# Matching a required minimum direct gap within crystals that contain germanium

I am looking for a crystal among 14 crystals that contain germanium whose minimum direct gap is 3.70 eV, give or take 0.20 eV. Each candidate is calculated separately with HSE06 in VASP 6.6.1. Structural relaxation was done separately, with PBEsol, before the calculations reported here. The table below gives the known mean atomic mass of each candidate.

| candidate | structure | mean atomic mass (u) |
|---|---|---|
| Al2GeO5 | Pnma | 25.82 |
| HfGe3O8 | C2/m | 43.70 |
| Si2Ge | I-4m2 | 42.93 |
| SiGeO4 | P6_3 | 27.45 |
| GeSn3O8 | Pmmm | 46.40 |
| SnGeSiC | Pmn2_1 | 57.86 |
| Si3Ge4Sn | Amm2 | 61.69 |
| SrGaGeH | P3m1 | 57.75 |
| Si7GeSn4 | Pm | 62.01 |
| Cd2GePbO6 | R3 | 60.06 |
| SiGe2SnO8 | Cmmm | 35.00 |
| GePbC2 | P3m1 | 75.96 |
| K3LiGe4 | Pnma | 51.84 |
| Ge3SnO8 | C2/m | 38.72 |

Earlier results for crystals that contain germanium show that those with a higher mean atomic mass mostly have a smaller minimum direct gap. This relation guides the choice among the candidates.

For Si2Ge, the first candidate, I get 1.20 eV. Below the target, so next comes Al2GeO5, whose mean atomic mass is lower at 25.82 u. It gives 5.77 eV. Linear estimate from the last two results: a mean atomic mass of about 33.57 u. Nearest remaining candidate: SiGe2SnO8, with 35.00 u. Result: 3.73 eV. This crystal meets the criterion, so I stopped after three runs.